A crystal with a Young's modulus of 64.94 GPa (tolerance 10.00 GPa) is sought among 16 crystals that contain magnesium. Each candidate is calculated in turn, using MACE-MPA-0 in MACE 0.3.16.

Values of formation energy for the candidates are known from earlier calculations and are given in the following table.

```
candidate             formation energy (eV/atom)
Mg5ZnHg2Se4S4 (Imm2)                     −0.9493
MgCu5O6 (P3m1)                           −0.9218
MgP2O6 (P4_2/mnm)                        −2.0691
MgRuO3 (Pnma)                            −1.7213
Mg2TiB6 (C2/m)                           −0.4632
Mg5CuO6 (Cmmm)                           −2.4511
Mg2ScAl3O8 (R-3m)                        −3.1647
CaMg4Zr (P-6m2)                           0.0384
Mg3Hg5O8 (Pm)                            −1.2144
Mg3Zn2CdO6 (Pm)                          −2.0714
Mg4ZnO5 (C2/m)                           −2.5556
Mg2ZnS3 (P3m1)                           −1.2053
MgSnSeC (Aem2)                            0.0559
MgZn3Si4O12 (C2)                         −2.5396
Mg3Zn2HgO6 (Cm)                          −1.9436
MgTiNi2Bi2 (R3m)                         −0.2398
```

Previous results show that, for crystals that contain magnesium, the formation energies and Young's moduli mostly move in opposite directions: a higher formation energy goes with a lower Young's modulus. The choice was made accordingly. Starting with Mg5CuO6, a Young's modulus of 240.92 GPa is obtained. This is too high, so a crystal with a higher formation energy is taken next: MgCu5O6, with −0.9218 eV/atom. It gives 53.73 GPa. From a straight line through the latest two points, a formation energy of about −1.0134 eV/atom is expected. Mg5ZnHg2Se4S4 (−0.9493 eV/atom) is calculated next: 45.61 GPa. The result for Mg5ZnHg2Se4S4 moved away from the target, against the rule of thumb. The formation energy is therefore not all that counts. The search is continued. To raise the value, Mg2ZnS3 is calculated (formation energy −1.2053 eV/atom, lower): 59.37 GPa. With this result the search ends, since this crystal is the one being looked for.